# Crystals that contain aluminium: search by formation energy

We search 14 crystals that contain aluminium for a formation energy of -1.5386 eV/atom within 0.1000 eV/atom, running PBEsol in VASP for one candidate after another. The volume per atom of each candidate is known from earlier calculations:

| candidate | volume per atom (Å³) |
|---|---|
| ScAlB2N4 (P-42m) | 8.8 |
| AlGaCu2O4 (P312) | 10.4 |
| Ta3Nb3Al2 (R32) | 17.0 |
| LuTa2AlO8 (P2) | 11.2 |
| LiAl4Au (Cccm) | 16.1 |
| MnAl4 (Im-3m) | 17.3 |
| Al2Co2CuRh (P-4m2) | 14.9 |
| Ti3AlCo4 (Im-3m) | 12.3 |
| Al9Pt2 (P2_1/c) | 16.3 |
| CdAl2O4 (R3m) | 10.9 |
| ScAl2N3 (P3m1) | 11.7 |
| ScAlN2 (P-4m2) | 12.3 |
| Al2Ni (I4_1/amd) | 13.9 |
| Al5Ag3 (Amm2) | 16.2 |

For crystals that contain aluminium, earlier results link a larger volume per atom to a higher formation energy in most cases. This trend guides which candidate is tried next. The search begins with Al9Pt2, whose formation energy is -0.4836 eV/atom. Since the value is too high, we choose Al2Ni, whose volume per atom is smaller at 13.9 Å³. The result is -0.3944 eV/atom. Al2Ni goes against the rule of thumb: its result is further from the target, so other factors besides the volume per atom matter. Since the value is too high, we choose CdAl2O4, whose volume per atom is smaller at 10.9 Å³. The result is -2.4846 eV/atom. The result is below the target. We move to a larger volume per atom and try Ti3AlCo4 (12.3 Å³), which gives -0.4936 eV/atom. Joining the last two results by a straight line gives a volume per atom of about 11.6 Å³. ScAl2N3, with 11.7 Å³, is nearest among those left and yields -1.4839 eV/atom. This crystal matches the target of -1.5386 eV/atom, and the search ends after five runs.